**Finding the right biaxial strain in the (001) plane for a target density of NbNO (I4_1md)**

Using PBEsol in GPAW, we search for the biaxial strain in the (001) plane that gives NbNO (I4_1md) a density of 5.262 g/cm³, within a tolerance of 0.007 g/cm³. In this set of calculations, runs are possible at -1.5, 0, +1.5 and +3 % and nowhere in between.

Our first calculation is at +3 %, and it gives 5.167 g/cm³. We are too low at the moment. Recall that stretching a crystal usually lowers its density. Following that, we try 0 % next, which gives 5.266 g/cm³.

That meets the target, so we stop after two runs. For exactly 5.262 g/cm³, interpolation between the runs gives about +0.12 %.